Here is our question. Which of 11 crystals that contain yttrium has an effective electron mass of 0.348 mₑ, within 0.030 mₑ? We calculate the effective electron mass for one candidate at a time, using PBE in GPAW 26.7.0. We already know the band gap for every candidate from earlier calculations. Here they are.

```
candidate          band gap (eV)
Y3C2I (P-3m1)                0.3
YAl3P4 (Cm)                  1.6
Y2MgTe4 (P-6m2)              1.1
Y2TaNbO8 (P2)                3.6
NaYZnN2 (I4mm)               0.9
YNbO4 (Cmmm)                 2.3
LaYSc2O6 (R32)               4.0
Y2ScTaO7 (Cmmm)              3.2
NaYF4 (R-3m)                 6.8
Y4MgZnSe8 (F-43m)            0.7
YAl3P2N2 (Cm)                0.8
```

Earlier work on crystals that contain yttrium gives us a hint. If the band gap is larger, the effective electron mass is mostly larger as well. We follow this hint when choosing.

The first candidate is LaYSc2O6. Its effective electron mass comes out as 0.908 mₑ.

The result is above what we want. We turn to Y2ScTaO7, which has a smaller band gap of 3.2 eV. Its calculation gives 0.817 mₑ.

The value lies above the target. The next candidate should have a smaller band gap. YAl3P4 has 1.6 eV, and it gives 0.606 mₑ.

The target is lower than this. We move to a crystal with a smaller band gap. That is Y2MgTe4, at 1.1 eV. The result is 1.044 mₑ.

The result for Y2MgTe4 is a surprise. It lies further from the target, although the band gap suggested otherwise. The band gap is not the only factor. The search continues. Going to a smaller band gap because the value is too high: Y3C2I, band gap 0.3 eV, result 0.328 mₑ.

Here we have found the crystal we were looking for. No more candidates need checking.